For Sr2ZrHfO6 (Fm-3m), the pressure is varied until the density reaches 6.946 g/cm³ within 0.030 g/cm³. Each run is a PET-OMAD-S+D3(BJ) calculation in UPET. At present, the runs are limited to 0, 5, 10 and 15 GPa.

At 5 GPa, the starting run gives 6.755 g/cm³. So far the result is too low, and pressure raises the density. This points to 15 GPa as the next setting. It gives 7.080 g/cm³. A straight line through the last two runs reaches the target at about 10.9 GPa. The nearest available setting is 10 GPa, which gives 6.925 g/cm³. Since this lies within the tolerance of the target, no further runs are needed.